**Search among crystals that contain silicon for a target formation energy**

Among 14 crystals that contain silicon, a crystal with a formation energy of -1.94 eV/atom (tolerance 0.10 eV/atom) is sought. Each candidate is calculated separately with LDA in VASP 6.6.1. The candidates and their mean nearest-neighbour distance, as obtained in earlier calculations:

| candidate | structure | mean nearest-neighbour distance (Å) |
|---|---|---|
| Ni3IrSi3Ge | Pm | 2.302 |
| SiSnPbO6 | P2 | 1.763 |
| SiC | R3m | 1.878 |
| CoPdPtSi3 | P4mm | 2.503 |
| PdSiC | half-Heusler | 2.320 |
| Si3Sb4 | P6_3/m | 2.610 |
| PdPt2Si3 | P4mm | 2.425 |
| In2SiGeO7 | Cm | 1.753 |
| Si7Ge8C | Cm | 2.264 |
| SiGe3Sn | R3m | 2.452 |
| BaSr2Al3Si3H3 | R3 | 2.112 |
| NiPd2RuSi4 | Pm | 2.356 |
| Si2N2O | Cmc2_1 | 1.662 |
| Co3Ru2Si10 | I4/mmm | 2.319 |

In earlier results for crystals that contain silicon, crystals with a larger mean nearest-neighbour distance mostly also had a higher formation energy, and this is used to direct the search. The first candidate is Si7Ge8C. Its formation energy is 0.12 eV/atom. Since the value exceeds the target, the search moves to a smaller mean nearest-neighbour distance. Si2N2O, at 1.662 Å, gives -1.99 eV/atom. The result agrees with the target of -1.94 eV/atom within the tolerance. This crystal is therefore the one sought, found after two runs.